The target is an ionisation energy of 5.0 eV ± 0.1 eV for GaBAs2 (R3m). The required thickness of a film with (11-20) faces is found from PBE runs in VASP 6.6.1. The accessible settings are restricted to 3.7, 7.5, 11.2 and 14.9 Å.

At 14.9 Å, the result is 4.5 eV. The opening run at an extreme setting came out too low, which leaves settings on one side only. At 11.2 Å, the value is 4.7 eV. Moving further in the same direction, to 7.5 Å, yields 5.0 eV. The target is reached at 7.5 Å, with 5.0 eV.

The complete sequence of runs is given in the following table.

| thickness (Å) | ionisation energy (eV) |
|---|---|
| 14.9 | 4.5 |
| 11.2 | 4.7 |
| 7.5 | 5.0 |